Selecting from crystals with the rock-salt structure by density

We look among 15 crystals with the rock-salt structure for one with a density of 3.02 g/cm³, within 0.20 g/cm³. The density is calculated for one candidate at a time, with rev-vdW-DF2 in VASP 6.6.1.

For each candidate, the known mean atomic mass is given below.

\begin{tabular}{lr}
\hline
candidate & mean atomic mass (u) \\
\hline
HgBr & 140.2 \\
GeSe & 75.8 \\
CO & 14.0 \\
ScAs & 59.9 \\
GeTe & 100.1 \\
SrO & 51.8 \\
CdO & 64.2 \\
CuO & 39.8 \\
ZrS & 61.6 \\
ZrN & 52.6 \\
SnS & 75.4 \\
NaCl & 29.2 \\
LiH & 4.0 \\
CdSe & 95.7 \\
MgS & 28.2 \\
\hline
\end{tabular}

For crystals with the rock-salt structure, mean atomic mass and density mostly rise together in earlier results. A higher mean atomic mass therefore suggests a higher density. First, ZrN: the density is 7.28 g/cm³. Since the value is too high, we try LiH. Its mean atomic mass of 4.0 u is lower. The result is 0.82 g/cm³. A straight line gives about 20.6 u for the mean atomic mass. Among the remaining crystals, CO (14.0 u) is nearest. The result is 2.98 g/cm³. It meets the target within the tolerance. The search ends after three runs.